Finding a given density among crystals of space group R-3m

A density of 3.222 g/cm³, within 0.400 g/cm³, is sought among 13 crystals of space group R-3m. The density of each candidate is obtained separately from an r2SCAN calculation in the unnamed plane-wave code.

For each candidate, the table gives the mean atomic mass, which is known in advance.

```
candidate  mean atomic mass (u)
Cl                           35
Rb2ClF                       56
GePbSe2                     109
GaP                          50
In                          115
CaHF2                        20
Hg                          201
AlNi                         43
Na                           23
NaHF2                        15
Te2S3                        70
MgO2                         19
Ta                          181
```

Among crystals of space group R-3m, a higher mean atomic mass has generally gone together with a higher density in earlier results, which helps to decide which candidate to try.

1. The search opens with NaHF2, for which the result is 2.215 g/cm³.
2. As the result is too low, the search moves to a higher mean atomic mass and takes Cl (35 u), which comes out at 1.911 g/cm³.
3. The rule of thumb fails for Cl, whose result lies further from the target than before. Evidently the mean atomic mass is not the only factor, and the search proceeds. As the result is too low, the search moves to a higher mean atomic mass and takes Rb2ClF (56 u), which comes out at 3.284 g/cm³.

The result lies within the allowed deviation from the target, and this crystal ends the search.